We search 10 crystals of space group I4/mmm for a crystal with a c-axis Drude plasma energy of 6.428 eV, accepting deviations up to 0.100 eV. Each candidate is calculated separately with r2SCAN in the unnamed plane-wave code. Before these calculations, the crystal structures had been relaxed with PBEsol. The starting point is the Fermi velocity of the candidates, taken from earlier calculations and given in the following table.

```
candidate  mean Fermi velocity (×10⁵ m/s)
RbS2                                  2.6
RbN2                                  3.4
HfF2                                  3.8
RbSe2                                 2.9
Ti2AlCu                               3.3
NiCu2Ag                               6.2
Ti2AlPt                               3.6
Ti2InCu                               3.6
YC2                                   9.7
TaNi2                                 4.5
```

The choice of candidate follows a trend seen in earlier results for crystals of space group I4/mmm: where the Fermi velocity is higher, the c-axis Drude plasma energy is mostly higher as well. As the first candidate we take Ti2AlCu. Its c-axis Drude plasma energy comes out at 4.413 eV. Because the last result is too low, we move to NiCu2Ag, whose Fermi velocity of 6.2 ×10⁵ m/s is higher. The calculation yields 6.484 eV. This lies within the tolerance around the target of 6.428 eV, so this crystal is the one sought, found after two runs.